Setting the pressure to reach a target density in Sr2ZrPbO6 (P4/mmm)

This section finds the pressure that gives Sr2ZrPbO6 (P4/mmm) a density of 6.400 g/cm³, within 0.010 g/cm³. All runs used MACE-MPA-0+D3(BJ) as implemented in MACE 0.3.16. Only 0, 1.5, 3 and 4.5 GPa are available as settings for the runs.

Starting at 0 GPa, we obtain 6.326 g/cm³.

It is known that pressure raises the density. The result so far was too low, so the next setting was 1.5 GPa. This gave 6.396 g/cm³. This is within the tolerance, and the search ends.